Band gap across crystals that contain oxygen: finding a suitable candidate

Among 11 crystals that contain oxygen, we want the one whose band gap lies within 0.20 eV of 2.84 eV. We calculate the band gap for one candidate at a time with HSE06@PBE, using GPAW 26.7.0. Structural relaxation was done separately, with PBE, ahead of the calculations reported here.

Each candidate's mean atomic mass is known beforehand and appears in the table below.

| candidate | structure | mean atomic mass (u) |
|---|---|---|
| TaSn2SbO6 | I4/m | 64 |
| BaSrSeO | P4/mmm | 80 |
| KAs4IO6 | P6/mmm | 47 |
| Zn3Sb2O8 | C2/c | 44 |
| CaSiO3 | R-3c | 23 |
| BaSr2MgGe2O8 | P-3m1 | 44 |
| ZnCd2SnO4 | Pmm2 | 59 |
| Y2O3 | Ia-3 | 45 |
| Zn4S3O | P-43m | 47 |
| ZrSn3O8 | I-42m | 48 |
| HfGeO3 | Amm2 | 60 |

Earlier results for crystals that contain oxygen show that those with a higher mean atomic mass mostly have a smaller band gap. We use this to guide the choice of the next candidate.

The calculation for ZnCd2SnO4, our first candidate, returns 1.40 eV.

Too low. We move to a crystal with a lower mean atomic mass, namely Y2O3 (45 u), which gives 5.65 eV.

Since the value is too high, the next choice is ZrSn3O8, whose mean atomic mass of 48 u is higher. It yields 3.10 eV.

After three runs, the search stops here without a match. To meet the target of 2.84 eV, the mean atomic mass would need to lie between 48 u and 59 u, and no untried candidate has a value in that window. The nearest we came was ZrSn3O8, with 3.10 eV.